For InAuSeS (R3m), we seek the pressure that brings the lattice parameter c to 18.484 Å, allowing a deviation of 0.040 Å. The values come from UPET 0.3.1 calculations with PET-MAD-S 1.6. Calculations are available at 0, 2, 4 and 6 GPa and at no other settings.

Starting at 0 GPa gives a value of 19.076 Å. With the current result too high, the next step follows from the fact that pressure usually shortens the lattice parameters. That step is 2 GPa, and its value is 18.825 Å.

The linear estimate from the last two runs is about 4.7 GPa, and the nearest available setting, 4 GPa, yields 18.570 Å. Still short of the target after a step in the correct direction, the search continues at 6 GPa, which gives 18.364 Å. The neighbouring settings 4 GPa and 6 GPa bracket the target of 18.484 Å, yet neither result lies within the tolerance. The closer of the two is 4 GPa, with 18.570 Å. A straight line between the two results reaches the target at about 4.8 GPa.